**Finding the pressure that gives Ni2AsP (C2/m) a wanted lattice parameter c**

The task in this entry is to find the pressure at which the lattice parameter c of Ni2AsP (C2/m) comes to 6.0129 Å, with a tolerance of 0.0050 Å. I use PBEsol in SIESTA. The available settings are limited to 0, 2, 4, 6 and 8 GPa. No other settings can be run.

At 0 GPa the result is 6.0690 Å.

So far the result is too high. It is known that pressure usually shortens the lattice parameters. This points me to 2 GPa, and that run gives 6.0397 Å.

Drawing a straight line through the two latest results, I expect the target at roughly 3.8 GPa. The nearest setting I can use is 4 GPa. It gives 6.0148 Å.

This meets the target of 6.0129 Å within the tolerance, so no further run is needed.